For ZrHf3O8 (Amm2), the biaxial strain in the (001) plane giving a band gap of 5.97 eV within 0.03 eV is sought through evGW0@r2SCAN calculations in VASP 6.6.1. Before the present calculations, each structure was relaxed with r2SCAN. Runs are available at 0, +1, +2 and +3 % and at no intermediate values.

A first calculation at 0 % returns 6.43 eV. Starting from the outermost setting produced a result that was too high. This leaves one side of the range, and +1 % is tried next, giving 6.21 eV.

Next comes +2 %, the setting closest to the linear estimate of about +2.1 %. It gives 5.97 eV. The result agrees with the target of 5.97 eV within the tolerance, and the search is complete.

Below, the runs appear in the order in which they were made.

| strain (%) | band gap (eV) |
|---|---|
| 0 | 6.43 |
| 1 | 6.21 |
| 2 | 5.97 |